## Adjusting biaxial strain in the (001) plane to reach a target mean nearest-neighbour distance in BaSrZr2O6 (Cmcm)

Calculations at the MACE-MPA-0 level in MACE are used here to find at which biaxial strain in the (001) plane the mean nearest-neighbour distance of BaSrZr2O6 (Cmcm) equals 2.2502 Å, within 0.0020 Å. We can run the calculations at -1.6, -0.8, 0, +0.8 and +1.6 %, and at no other settings.

Starting at -1.6 %, the calculation gives 2.2293 Å. At present the value is too low. Physics tells us that stretching a crystal usually moves its atoms apart, so 0 % comes next. Its result is 2.2499 Å. With this result inside the tolerance, no further runs are needed.